Adjusting biaxial strain in the (001) plane to reach a specified density in SiGe2 (I-4m2)

The aim is to find the biaxial strain in the (001) plane at which SiGe2 (I-4m2) has a density of 4.460 g/cm³, within 0.009 g/cm³. Each run is an r2SCAN calculation in VASP. Only the settings -1, 0, +1 and +2 % are available for runs.

Starting at 0 % gives 4.405 g/cm³.

Value too low. The correction follows from the fact that stretching a crystal usually lowers its density, so -1 % is run next and gives 4.464 g/cm³.

That meets the target of 4.460 g/cm³. Search complete.